Calculations with PET-MAD-S 1.6, performed in UPET 0.3.1, are used to determine the biaxial strain in the (001) plane at which GeO2 (rutile) attains an in-plane stress of -4.245 GPa, to within 0.400 GPa. The set of settings at which calculations were possible is limited to -1, -0.5, +0.5 and +1 %.

A first run is made at -0.5 %, giving -1.972 GPa. Given that the present result is too high, and given that more stretching needs more tensile stress, the appropriate next setting is -1 %. It gives -4.062 GPa. With this result inside the tolerance, the search is complete after two runs.